# Searching films that contain sodium for a given electron affinity

I wanted one of 13 films that contain sodium with an electron affinity of 1.72 eV, within 0.10 eV. The candidates were calculated one by one with HSE06@PBE in GPAW 26.7.0. The crystal structures were relaxed beforehand with a different method, PBEsol. For each candidate, the band gap is already available from earlier calculations:

| candidate | crystal structure | film | band gap (eV) |
|---|---|---|---|
| Na5Br2Cl3(001) | C2/m | 12.8 Å | 5.68 |
| NaLiSb2Se4(010) | Cm | 11.5 Å | 0.91 |
| NaLaCd4P4(100) | P2/m | 7.0 Å | 1.69 |
| Na2O(111) | antifluorite | 19.2 Å | 3.06 |
| NaBiSeS(11-20) | R3m | 6.1 Å | 1.27 |
| KNa2H3S3(100) | – | 11 Å, K at the surface | 3.90 |
| Na2S(001) | Pnma | 16.6 Å | 2.91 |
| NaInS2(11-20) | R-3m | 5.7 Å | 2.43 |
| Na2CdCl4(010) | Pbam | 5.9 Å | 5.34 |
| KNaF2(11-20) | R-3m | 7.0 Å | 6.83 |
| Na2ZnGeO4(010) | C222_1 | 7.7 Å | 3.93 |
| Na3PS4(001) | I-43m | 17.3 Å | 3.45 |
| KNaSe(110) | half-Heusler | 7.7 Å | 2.59 |

Among films that contain sodium, the earlier data show band gap and electron affinity mostly moving in opposite directions: a larger band gap usually means a smaller electron affinity. The choice of candidates follows that.

The first calculation is for Na2CdCl4(010). It gives 2.62 eV. That's above the target. Next is KNaF2(11-20), whose band gap is larger at 6.83 eV, and it gives 0.89 eV. The linear estimate from the last two results is a band gap of about 6.12 eV. Na5Br2Cl3(001) comes closest among those left, with 5.68 eV, and gives 1.79 eV. It's within the tolerance, so this is the one. Total: three runs.